## A target density for Ta3NbC4 (C2/m) and the biaxial strain in the (001) plane that yields it

Which biaxial strain in the (001) plane gives Ta3NbC4 (C2/m) a density of 12.55 g/cm³? A result within 0.03 g/cm³ counts as a hit. Runs are made with PBEsol in VASP 6.6.1. The calculations can be done only at 0, +1, +2 and +3 %.

The first run is at 0 %. It gives 12.93 g/cm³.

So far the result is too high. Since stretching a crystal usually lowers its density, we move to +2 %. The result is 12.57 g/cm³. The result agrees with 12.55 g/cm³ within the tolerance. The search ends after two runs.